Which of 13 crystals of space group Cm has a minimum optical phonon frequency of 69.58 cm⁻¹, within 4.00 cm⁻¹? The minimum optical phonon frequency is calculated for one candidate at a time with PET-OMAD-S in UPET.

Values of the volume per atom from earlier calculations are given for each candidate in the table below.

| candidate | volume per atom (Å³) |
|---|---|
| Hg4TeSe2S | 29.245 |
| MgAl4GeN6 | 10.908 |
| In4Sb2AsP | 30.427 |
| Mg6TeSe2S3 | 25.297 |
| YSc2InN4 | 12.303 |
| Al3Ga3InN7 | 11.504 |
| Ti4Al3Mo | 15.772 |
| AlIn4Sb5 | 33.384 |
| ScAl2InN4 | 12.594 |
| MgCd6Te6Se | 33.180 |
| TaNbAs2 | 17.455 |
| TaNb3As2N2 | 13.805 |
| Ta2SbPS2 | 18.641 |

The choice is guided by earlier results for crystals of space group Cm, in which a larger volume per atom is mostly accompanied by a lower minimum optical phonon frequency.

1. AlIn4Sb5 is taken first. Its minimum optical phonon frequency is 37.92 cm⁻¹.
2. The result falls short of the target. The next candidate is therefore Hg4TeSe2S, whose volume per atom is smaller at 29.245 Å³, and it yields 11.49 cm⁻¹.
3. Against expectation, the result for Hg4TeSe2S is further off, and the volume per atom alone cannot be relied upon. With the result below the target, Ta2SbPS2 follows, having a volume per atom of 18.641 Å³, which is smaller. Its result is 68.68 cm⁻¹.

As the value meets the target of 69.58 cm⁻¹ within the tolerance, the search ends with this crystal.